The goal is a lattice thermal conductivity at 300 K of 23 W/(m K), within 2 W/(m K). We test 13 crystals that contain arsenic one by one, using r2SCAN in the unnamed plane-wave code. Known values of transverse speed of sound from earlier calculations:

| candidate | structure | transverse speed of sound (km/s) |
|---|---|---|
| Ga3InAs4 | P-43m | 2.769 |
| In2AsP | P3m1 | 2.475 |
| ZnGeAs2 | I-42d | 2.879 |
| GaAlAs2 | P-4m2 | 3.208 |
| CdGeAs2 | I-42d | 2.374 |
| GaAs | zinc blende | 3.006 |
| In4As3P | P-43m | 2.376 |
| Ga2InSbAs2 | P3m1 | 2.497 |
| In2CuAsSe2 | I-4m2 | 2.091 |
| Al6AsN5 | P31m | 5.412 |
| GaAlAs2 | P3m1 | 3.175 |
| Ga3SbAs2 | I-4m2 | 2.794 |
| GaAs | wurtzite | 2.988 |

This trend holds for crystals that contain arsenic in earlier results: a higher transverse speed of sound mostly means a higher lattice thermal conductivity at 300 K. It guides the next choice.

For CdGeAs2, the first candidate, the lattice thermal conductivity at 300 K is 7 W/(m K). Since the value is too low, we try GaAlAs2 (P-4m2). Its transverse speed of sound of 3.208 km/s is higher. The result is 45 W/(m K). Linear estimate: a transverse speed of sound of about 2.725 km/s. Nearest remaining candidate: Ga3InAs4, at 2.769 km/s. Result: 23 W/(m K). The tolerance is met. The search is complete after three runs.